Which of 12 crystals of two elements has a minimum direct gap of 4.45 eV, within 0.20 eV? Calculations in VASP 6.6.1 with vdW-DF-cx answer this, one candidate after another. For each candidate, earlier calculations provide the volume per atom. The table collects these values.

```
candidate           volume per atom (Å³)
ZnO (rock salt)                     9.82
GaAs (zinc blende)                 22.90
ThO2 (fluorite)                    14.44
BN (P-6m2)                          8.72
BN (wurtzite)                       5.94
WS2 (R3m)                          17.66
SiO2 (CdI2 type)                    9.67
MgS (wurtzite)                     22.72
CdCl2 (R-3m)                       25.08
AlAs (wurtzite)                    23.10
PbS (P6_3/mmc)                     31.66
ZrS2 (CdI2 type)                   22.03
```

Earlier results for crystals of two elements show a pattern. Those with a larger volume per atom mostly have a smaller minimum direct gap. This guides our choice among them. BN (wurtzite) is the first candidate. It gives a minimum direct gap of 8.25 eV. Since the result is too high, the next candidate has a larger volume per atom. It is ZrS2, whose volume per atom is 22.03 Å³. The calculation gives 1.45 eV. A linear estimate from the last two results points to a volume per atom of about 14.93 Å³. The closest remaining candidate is ThO2, with 14.44 Å³. Its result is 4.51 eV. This value is close enough to 4.45 eV. The search is complete after three runs.